Finding the pressure that gives NiSi (Pnma) a target density

Goal: a density of 6.38 g/cm³ for NiSi (Pnma), within 0.02 g/cm³, by varying the pressure. All runs use r2SCAN in GPAW 26.7.0. Each run must use one of the following settings: 0, 3, 6 and 12 GPa.

A first run at 6 GPa yields 6.21 g/cm³. With the value too low, the search moves toward 12 GPa because pressure raises the density. That run gives 6.39 g/cm³.

This is within the tolerance, so the search ends. By interpolation, the setting for exactly 6.38 g/cm³ is about 11.67 GPa.